# Crystals that contain fluorine: selection by formation energy

Among 9 crystals that contain fluorine, one is sought whose formation energy lies within 0.07 eV/atom of -2.41 eV/atom. The formation energy is obtained candidate by candidate from WC calculations in Quantum ESPRESSO 7.5. For each candidate, the volume per atom has already been calculated. The values are as follows.

```json
[
  {"candidate": "LaScF6", "structure": "P-3m1", "volume per atom (Å³)": 14.67},
  {"candidate": "Cs2KAgF6", "structure": "Fm-3m", "volume per atom (Å³)": 19.37},
  {"candidate": "KNb4O5F", "structure": "P4/mmm", "volume per atom (Å³)": 13.05},
  {"candidate": "Cs2RbAgF6", "structure": "Fm-3m", "volume per atom (Å³)": 20.55},
  {"candidate": "LuScF6", "structure": "P-3m1", "volume per atom (Å³)": 12.47},
  {"candidate": "K2GaAgF6", "structure": "Fm-3m", "volume per atom (Å³)": 15.53},
  {"candidate": "Nb4TlO5F", "structure": "P4/mmm", "volume per atom (Å³)": 13.26},
  {"candidate": "NaAgBrF", "structure": "R3m", "volume per atom (Å³)": 19.11},
  {"candidate": "Cs2NaAgF6", "structure": "Fm-3m", "volume per atom (Å³)": 17.26}
]
```

Within crystals that contain fluorine, earlier work shows that a higher formation energy is mostly found together with a larger volume per atom, and candidates are chosen accordingly.

For NaAgBrF, the first candidate, the formation energy comes out at -1.34 eV/atom. The value lies above the target, so LaScF6, whose volume per atom of 14.67 Å³ is smaller, is calculated next, giving -3.95 eV/atom. Linear estimation from the last two results points to a volume per atom near 17.29 Å³. Cs2NaAgF6, whose volume per atom is 17.26 Å³, is the closest left, and it gives -2.13 eV/atom. The result exceeds the target. The next candidate is therefore K2GaAgF6, whose volume per atom is smaller at 15.53 Å³, and it yields -2.38 eV/atom. The crystal sought is K2GaAgF6: its value of -2.38 eV/atom meets the target of -2.41 eV/atom, reached after four runs.